## Finding the strain along [0001] under uniaxial stress that gives ZnPbSeS (P3m1) the wanted band gap

The goal is a band gap of 0.46 eV for ZnPbSeS (P3m1), with a tolerance of 0.02 eV, and the setting we vary is the strain along [0001] under uniaxial stress. Each run is an LDA calculation in FLEUR MaX-R8.1. One thing to keep in mind: the structures were relaxed beforehand with a different method, rev-vdW-DF2. The set of possible runs is limited to -1.5, 0, +1.5 and +3 %.

We start at 0 % and get 0.24 eV. That's too low, but one run doesn't tell us which way to go, so we try -1.5 % next. It gives 0.15 eV. A straight line through the last two results hits the target at roughly +3.7 %. The nearest setting to that is +3 %, which gives 0.45 eV. So the result falls within the tolerance, and the search is finished after three runs.